The task is to find, among 8 crystals of space group P-43m, a crystal whose minimum direct gap lies within 0.1 eV of 1.3 eV. Candidates are calculated one after the other with r2SCAN+SOC in the unnamed plane-wave code. For every candidate, the mean atomic mass is known in advance. The values are as follows.

```json
[
  {"candidate": "ScAl3N4", "mean atomic mass (u)": 22.7},
  {"candidate": "Li3VTe4", "mean atomic mass (u)": 72.8},
  {"candidate": "ScB3N4", "mean atomic mass (u)": 16.7},
  {"candidate": "VAg3Te4", "mean atomic mass (u)": 110.6},
  {"candidate": "Ti3SnC4", "mean atomic mass (u)": 38.8},
  {"candidate": "ScGa3N4", "mean atomic mass (u)": 38.8},
  {"candidate": "Na3VTe4", "mean atomic mass (u)": 78.8},
  {"candidate": "Ti3SiC4", "mean atomic mass (u)": 27.5}
]
```

Since earlier results for crystals of space group P-43m show that those with a higher mean atomic mass mostly have a smaller minimum direct gap, the mean atomic mass of each candidate offered a guide to where its minimum direct gap would lie.

1. Starting with VAg3Te4, the calculation gives 0.8 eV.
2. With the value too low, a candidate with a lower mean atomic mass follows. Na3VTe4, whose mean atomic mass is 78.8 u, gives 1.3 eV.

This crystal is the one that was looked for, and the search ends after two runs.